The aim is a density of 2.509 g/cm³ (tolerance 0.008 g/cm³) for Al2S3 (Cc), to be reached by adjusting the biaxial strain in the (001) plane. All runs are carried out with MACE at the MACE-MPA-0+D3(BJ) level. Runs are limited to the following settings: -4.5, -3, -1.5 and 0 %.

A first calculation is made at 0 %, with the result 2.353 g/cm³. Because stretching a crystal usually lowers its density, a value that is too low indicates on which side the search should continue. Accordingly, -1.5 % is tried next, and 2.404 g/cm³ is obtained. On a straight line through the last two results the target lies near -4.6 %. This is approximated by -4.5 %, which gives 2.513 g/cm³. The target of 2.509 g/cm³ is thus reached within the tolerance, and the search ends here.